# Finding a crystal with a wanted bulk modulus among crystals with the cubic perovskite structure

We searched 9 crystals with the cubic perovskite structure for a bulk modulus of 28.86 GPa within 6.00 GPa, calculating one candidate at a time with LDA in GPAW.

Earlier calculations give the mean nearest-neighbour distance of each candidate:

| candidate | mean nearest-neighbour distance (Å) |
|---|---|
| CsPbBr3 | 3.119 |
| CaTlCl3 | 2.804 |
| BaGeO3 | 2.103 |
| SrHfO3 | 2.204 |
| CaGeO3 | 2.009 |
| CsCaCl3 | 2.842 |
| BaPbO3 | 2.291 |
| BaSnO3 | 2.209 |
| BaZrO3 | 2.242 |

The choice is guided by earlier results for crystals with the cubic perovskite structure: where the mean nearest-neighbour distance is larger, the bulk modulus is mostly lower. The search begins with CaGeO3, at 216.72 GPa. Too high. Next is CsCaCl3, with the larger mean nearest-neighbour distance of 2.842 Å, giving 33.36 GPa. The target, 28.86 GPa, is met within tolerance, so the search ends with this crystal after two runs.